Using VASP 6.6.1 and PBE, we look for the biaxial strain in the (001) plane at which the calculated volume per atom of Na2PtO2 (Immm) equals 13.7 Å³, allowing a deviation of 0.1 Å³. Only -2.4, -1.2, 0, +1.2 and +2.4 % are available as settings for the runs, and any answer must be chosen from among them.

At 0 %, where we start, the calculation gives 14.1 Å³.

Our current result is too high, and we know that stretching a crystal usually gives it more volume. This tells us which side of the range to search, and the next run, with -2.4 %, gives 13.7 Å³. The result is within the accepted tolerance, so we can stop.